**Crystals of space group P3m1: selection by minimum optical phonon frequency**

Which of 14 crystals of space group P3m1 has a minimum optical phonon frequency of 131.4 cm⁻¹, within 4.0 cm⁻¹? Candidates are run in turn with PBE in the unnamed code. For each candidate, the mean nearest-neighbour distance from earlier calculations is as follows.

```
candidate   mean nearest-neighbour distance (Å)
MgZrSeC                                  2.2151
Zn2Cd2SeS3                               2.4459
Ge11Sn                                   2.5155
AlInSbN                                  2.1754
AlGaPN                                   2.0626
SrCeO3                                   2.3072
MgZn2Cd3O6                               2.0447
AlBP2                                    2.0941
SiGe4Sn3                                 2.5728
CdPbSe2                                  2.7560
ZnCuS2                                   2.3011
Si4GeC5                                  1.9041
HgPbTeSe                                 2.8378
Si3SnC2                                  1.9953
```

For crystals of space group P3m1, earlier results link a larger mean nearest-neighbour distance to a mostly lower minimum optical phonon frequency. The next candidate is chosen on that basis.

1. Starting with Zn2Cd2SeS3, the calculated minimum optical phonon frequency is 34.4 cm⁻¹.
2. Below target. The next candidate, Si4GeC5, has a smaller mean nearest-neighbour distance of 1.9041 Å and returns 132.0 cm⁻¹.

The search ends with Si4GeC5, which gives 132.0 cm⁻¹. Two runs were needed.